For W2SeS3 (P3m1), the band gap is to be brought to 0.835 eV within 0.010 eV by choosing the pressure. Runs use r2SCAN in GPAW. Before these calculations, each structure was relaxed using PBE+D3(BJ). No setting other than 0, 1.5, 3 and 4.5 GPa can be run.

The search begins at 4.5 GPa, which gives 0.683 eV.

The first run used the setting at one end of the range, and its value was too low. Only settings on one side remain, so 1.5 GPa is next. It gives 0.831 eV.

That meets the target of 0.835 eV within the tolerance, so no further runs are needed.